For Si2GeP4 (P2_1/m), we search for the biaxial strain in the (100) plane that gives an in-plane stress of −1.7 GPa within 0.2 GPa, calculating each setting with PBEsol in GPAW. Keep in mind that calculations are available only at -2.4, -1.2, +1.2 and +2.4 %, so the answer has to be one of these settings.

We start at +2.4 % and obtain 2.6 GPa. So far the result is too high. Recall that more stretching needs more tensile stress. Following that, we try +1.2 % next and obtain 1.3 GPa. From the last two runs, a linear estimate gives roughly −1.6 %. The closest available choice is −1.2 %, where we find −1.2 GPa. Since the last step helped but did not reach the target, we push on to −2.4 % and get −1.6 GPa. The result lies within the tolerance, and we are done.